Screening crystals of space group Cc for a chosen band gap

I looked for a crystal among 9 crystals of space group Cc whose band gap is 1.626 eV to within 0.100 eV, computing one at a time with LDA in VASP. Relaxation was done separately, with PBE.

The mean atomic mass is already known for each candidate:

| candidate | mean atomic mass (u) |
|---|---|
| Ga2Se3 | 75.27 |
| Ge2CSO | 41.07 |
| SiGeO4 | 27.45 |
| SiGeCSO | 32.16 |
| ZrTiN2O | 36.62 |
| Si2CSO | 23.25 |
| ZrSiN2O | 32.66 |
| SiGeN2O | 28.95 |
| Ge2SnN4 | 45.71 |

Earlier results for crystals of space group Cc show that a higher mean atomic mass mostly goes with a smaller band gap, which guides the choice here. I started with SiGeO4. Its band gap comes out as 3.912 eV. Too high. A higher mean atomic mass should help, so Ge2SnN4 (45.71 u) comes next and yields 0.611 eV. Joining the last two results by a straight line, the target falls at a mean atomic mass of about 40.10 u. Next is Ge2CSO, at 41.07 u: 1.393 eV. Linear estimate: the target sits at a mean atomic mass near 39.69 u. Of the remaining candidates, ZrTiN2O (36.62 u) is closest, giving 1.573 eV. So this one matches 1.626 eV, and the search ends here.